Which strain along [111] under uniaxial stress puts the uniaxial stress of BaZrO3 (cubic perovskite) at 2.35 GPa, allowing 0.50 GPa either way? Runs with LDA in Quantum ESPRESSO 7.5 provide the answer. Runs were possible at a fixed set of values, namely -2.4, -1.2, +1.2 and +2.4 %.

At +2.4 %, the first calculation yields 5.30 GPa. The result is too high. Basic physics says that more stretching needs more tensile stress. This makes +1.2 % the sensible next setting. It returns 2.69 GPa. That counts as a match for 2.35 GPa. The search stops after two runs.